Setting the lattice parameter a of NbAl3 (I4/mmm) through the pressure

We search for the pressure that brings the lattice parameter a of NbAl3 (I4/mmm) to 3.7983 Å ± 0.0030 Å. All runs use PBE in GPAW. Only the settings 0, 1.5, 3 and 6 GPa can be used.

The first run, at 0 GPa, gives 3.8521 Å. So far the value is too high. We know that pressure usually shortens the lattice parameters. The search therefore moves to 1.5 GPa and obtains 3.8378 Å. Drawing a straight line through the last two results gives about 5.6 GPa. At 6 GPa, the nearest setting, the result is 3.7989 Å. That is close enough to 3.7983 Å. No further runs are needed.